We look for a crystal among 12 crystals of two elements whose band gap is 2.063 eV, to within 0.200 eV. Each candidate is calculated in turn with rSCAN, using GPAW. These calculations start from structures that had previously been relaxed with r2SCAN. For all candidates, the mean atomic mass is known in advance. The values are as follows.

```
candidate,mean atomic mass (u)
GeSn7 (P-43m),112.9
YSn3 (Cu3Au type),111.3
GeF3 (Fm-3m),32.4
ZnSe (zinc blende),72.2
CaI2 (rutile),98.0
VCo3 (Cu3Au type),56.9
NbB2 (P6/mmm),38.2
SiSe2 (P6_222),62.0
HfO2 (P4_2/nmc),70.2
Pt3Rh (Cmmm),172.0
SnTe2 (Fd-3m),124.6
GeO2 (P6_222),34.9
```

The choice of candidates is guided by earlier results for crystals of two elements, in which a higher mean atomic mass mostly came with a smaller band gap. A first calculation, for YSn3, yields 0.000 eV. Since the value is too low, the next candidate is HfO2, with a lower mean atomic mass of 70.2 u. Its result is 5.279 eV. A straight line through the last two results places the target at a mean atomic mass of about 95.2 u. The closest remaining candidate is CaI2 (98.0 u), which gives 3.744 eV. Taken together, the results and the search rule indicate that the wanted crystal should have a mean atomic mass in the range from 98.0 u to 111.3 u. None of the untried candidates has a mean atomic mass in this range, so the search stops here. Of all crystals computed, CaI2 came closest, with 3.744 eV.